Here is our question. Which of 13 sheets that contain oxygen has an ionisation energy of 6.269 eV, within 0.200 eV? We calculate the ionisation energy for one candidate at a time, using rVV10 in the unnamed code.

We already know the mean nearest-neighbour distance for every candidate from earlier calculations. Here they are.

| candidate | form | mean nearest-neighbour distance (Å) |
|---|---|---|
| WMoO6 | 2 layers | 1.7906 |
| VMoO5 | single layer | 1.7293 |
| CoMoTeO6 | 2 layers | 1.8757 |
| SnO | 3 layers | 2.1633 |
| Sn2O3 | single layer | 2.1116 |
| HfW2O8 | single layer | 1.8118 |
| AgNO2 | 3 layers | 1.4938 |
| SnPbO2 | 2 layers | 2.2669 |
| MgMn2O8 | 3 layers | 1.6533 |
| CrClO | 3 layers | 2.1107 |
| PbO | 3 layers | 2.3615 |
| TiGeO3 | 2 layers | 1.9290 |
| PdPtTe4O10 | single layer | 1.9352 |

Earlier results for sheets that contain oxygen show a trend. Those with a larger mean nearest-neighbour distance mostly have a lower ionisation energy. We use this to guide our choice.

Our first choice is HfW2O8. For it we obtain 9.005 eV. This result is too high. So we pick a crystal with a larger mean nearest-neighbour distance. We choose SnPbO2, whose mean nearest-neighbour distance is 2.2669 Å. It gives 4.468 eV. A straight line through the last two results puts the target at a mean nearest-neighbour distance of about 2.0862 Å. Of the remaining candidates, CrClO comes nearest (2.1107 Å), and it gives 5.864 eV. The value lies below the target. The next candidate should have a smaller mean nearest-neighbour distance. PdPtTe4O10 has 1.9352 Å, and it gives 4.283 eV. The result for PdPtTe4O10 moved away from the target. This goes against the rule of thumb. So the mean nearest-neighbour distance is not all that counts. We continue the search. Since the result is too low, I moved to CoMoTeO6, whose mean nearest-neighbour distance is smaller at 1.8757 Å, and this gives 6.378 eV. This is the crystal we were looking for. The search stops here.